NbAlO4 (P-4m2): setting the lattice parameter a by means of the pressure

Which pressure brings the lattice parameter a of NbAlO4 (P-4m2) to 3.3796 Å, within 0.0020 Å, was established by successive PBE calculations with Quantum ESPRESSO 7.5. Calculations are available only at 0, 2, 4, 6 and 8 GPa, so the search is confined to these settings.

The value obtained at 0 GPa, the starting point, is 3.4010 Å. Because pressure usually shortens the lattice parameters, a result that is too high points to the side of the range where 4 GPa lies, and the run at that setting gave 3.3841 Å. A straight line through the last two results reaches the target at about 5.1 GPa. The nearest available setting is 6 GPa, which gives 3.3761 Å. The neighbouring settings 4 GPa and 6 GPa enclose the target of 3.3796 Å, yet both results miss it by more than the tolerance. The best available choice is therefore 6 GPa, which gives 3.3761 Å. A straight line between the two results meets the target near 5.1 GPa.